The aim was to find which of 13 crystals of space group P2_1/m had a band gap of 1.09 eV, within 0.10 eV. The band gap was calculated for one candidate at a time with rev-vdW-DF2 in VASP.

Values of the formation energy were available from earlier calculations for all candidates. They are collected in the table below.

```
candidate  formation energy (eV/atom)
Mo2SeS3                       -0.9468
Sn3S2                         -0.3064
CdSnO2                        -1.2249
GeSnTe2                       -0.1835
ZrS3                          -1.4177
Sn2Se3S                       -0.3760
Ca3SO6                        -2.6341
CrCoS2Br2                     -0.7341
ReMoSe4                       -0.4243
WMoSe3S                       -0.7104
SnTeSe                        -0.2315
ReWSe4                        -0.3636
Ge3SO6                        -1.3351
```

Earlier results for crystals of space group P2_1/m showed that those with a higher formation energy mostly had a smaller band gap. This guided the choice of candidates.

ReWSe4 was taken as the first candidate. Its band gap was 0.00 eV. To raise the value, a lower formation energy was needed. Mo2SeS3, with a formation energy of -0.9468 eV/atom, came next and gave 0.77 eV. A straight line through the last two results put the target at a formation energy of about -1.1892 eV/atom. Of the crystals left, CdSnO2 came nearest (-1.2249 eV/atom), and it gave 0.56 eV. Against expectation from the formation energy, the result for CdSnO2 moved away from the target. The search continued with other candidates. Being too low, this pointed to a crystal with a lower formation energy. The choice was ZrS3, with -1.4177 eV/atom, and it gave 1.04 eV. This crystal satisfied the target within the tolerance, and no further candidates were checked.